We look for the biaxial strain in the (0001) plane that brings the density of Sc2AlGaO6 (R3) to 4.33 g/cm³, with a tolerance of 0.01 g/cm³. The calculations use PBE as implemented in Quantum ESPRESSO. We can run calculations at 0, +1.2, +2.4 and +3.6 %, and at no other settings.

A first calculation at +3.6 % yields 4.26 g/cm³.

It is well established that stretching a crystal usually lowers its density. With the current value too low, the sensible next choice is +2.4 %, and it yields 4.33 g/cm³.

That is within the tolerance, so the search stops here.